The question was what share of In replaced by Ga brings the lattice parameter a of InTe (single layer) to 4.2700 Å, give or take 0.0100 Å. I searched for the answer with r2SCAN in the unnamed code. Runs are possible only at 0, 25, 50, 75 and 100 %.

At 100 %, the first result was 4.0928 Å. The value from my first run was too low, and that run had used the last setting available in that direction. That left one side only, so I tried 75 % and got 4.1489 Å. A linear estimate from the two latest runs gives about 21 %. The nearest available setting is 25 %, and there the result was 4.2711 Å. That falls within the tolerance, so I did not need further runs. It took three runs in all.